# Screening crystals of space group P3m1 for a set effective electron mass

We have 10 crystals of space group P3m1 and want one with an effective electron mass of 0.46 mₑ, give or take 0.03 mₑ. Each candidate gets its own AM05 calculation in Quantum ESPRESSO. Each candidate's band gap comes from earlier calculations and appears in the table below.

```
candidate,band gap (eV)
La2YAlO6,2.798
ZnBeTe2,1.672
MgZn2BeTe4,1.690
LuYO3,4.385
Al4SbAs3,0.581
MgBeCd2Te4,1.259
Al4As3P,1.602
La2YScO6,3.285
LaScO3,3.570
ZnSiN2,0.731
```

For crystals of space group P3m1, earlier results link the two properties: where the band gap is larger, the effective electron mass is mostly larger too. That pattern steers the search. The search starts with LaScO3. Its effective electron mass is 1.00 mₑ. Too high. We turn to MgZn2BeTe4, whose band gap is smaller at 1.690 eV, and obtain 0.14 mₑ. A linear estimate from the last two results points to a band gap near 2.390 eV. The closest candidate left is La2YAlO6, at 2.798 eV, which yields 0.64 mₑ. The search rule and the data collected over three runs agree on where to look: a band gap between 1.690 eV and 2.798 eV. The list of untried candidates, however, holds nothing in that interval, and the search ends there. Of all the crystals tested, La2YAlO6 comes closest, with 0.64 mₑ.